**SiC (zinc blende): volume per atom against pressure**

We search for the pressure that brings the volume per atom of SiC (zinc blende) to 10.1 Å³. The tolerance is 0.1 Å³. All runs use rev-vdW-DF2 in CP2K 2026.2. The settings available for runs are 0, 2, 4 and 8 GPa, and no others.

The first run, at 0 GPa, gives 10.5 Å³.

The current value is too high. The next setting follows from physics, because pressure lowers the volume per atom. We choose 4 GPa. It yields 10.3 Å³.

A straight line through the last two runs reaches the target at about 8.0 GPa. The nearest available setting is 8 GPa. It gives 10.1 Å³.

This is close enough to the target of 10.1 Å³. The search is complete.

Here are the runs described above, listed in the order made.

| pressure (GPa) | volume per atom (Å³) |
|---|---|
| 0 | 10.5 |
| 4 | 10.3 |
| 8 | 10.1 |